For HfSn3O8 (Pmmm), we want the pressure that gives a change in volume per atom of −2.51 % within 0.09 %. Calculations with PBEsol in GPAW settle this. We can run the calculations at 1.5, 3, 4.5 and 6 GPa, and at no other settings.

Our first run is at 1.5 GPa. It yields −0.66 %. An extreme setting was used first, and the result was too high. The remaining candidates all lie on one side of it. Next is 3 GPa, with a result of −1.29 %.

From the last two runs, a linear estimate places the target at about 5.9 GPa. At 6 GPa, the nearest available setting, we obtain −2.49 %. This is within the tolerance, so the search ends here.